You wanted to know at which pressure GaInAs2 (P-4m2) has a maximum zone-centre phonon frequency without LO shift of 277 cm⁻¹, to within 2 cm⁻¹. I ran LDA in CP2K at several settings to find out. Keep in mind that the calculations can only be done at 0, 1.5, 3, 4.5 and 6 GPa.

Starting at 3 GPa, the calculation gave 262 cm⁻¹. Since the value was too low and a single run gives no direction, I tried 6 GPa next and got 278 cm⁻¹.

This lands close enough to the target of 277 cm⁻¹, and the search ended after two runs. An interpolation between the runs places exactly 277 cm⁻¹ at about 5.81 GPa.